# Target density within crystals that contain selenium

Which of 14 crystals that contain selenium has a density of 5.2 g/cm³ within 0.1 g/cm³? Density is calculated one candidate at a time with LAK in VASP. Each candidate with its mean atomic mass, known beforehand:

| candidate | structure | mean atomic mass (u) |
|---|---|---|
| BaSe | rock salt | 108.2 |
| ZrSe | WC type | 85.1 |
| CdHg3SeS3 | Amm2 | 111.2 |
| Ba4TeSe3 | Pm-3m | 114.2 |
| TiSe | WC type | 63.4 |
| ZnSe | wurtzite | 72.2 |
| Al2SeS | Pmn2_1 | 41.2 |
| ZrSe | NiAs type | 85.1 |
| ZnCdSe2 | R3m | 83.9 |
| NaSc2AgTe2Se2 | P4/mmm | 79.2 |
| Zn3SeS2 | I-4m2 | 56.5 |
| Cs2CdSeSO6 | R3m | 53.2 |
| Mg3Te2Se | Imm2 | 67.8 |
| Mg3ZnSe2S2 | P3m1 | 45.0 |

In earlier results for crystals that contain selenium, mean atomic masses and densities mostly rise together: a higher mean atomic mass usually means a higher density. This guides the choice.

ZnSe first. Its density comes out as 5.0 g/cm³.

Below the target, so a higher mean atomic mass is tried next. NaSc2AgTe2Se2, at 79.2 u, gives 5.2 g/cm³.

This crystal is the one looked for, and the search ends here.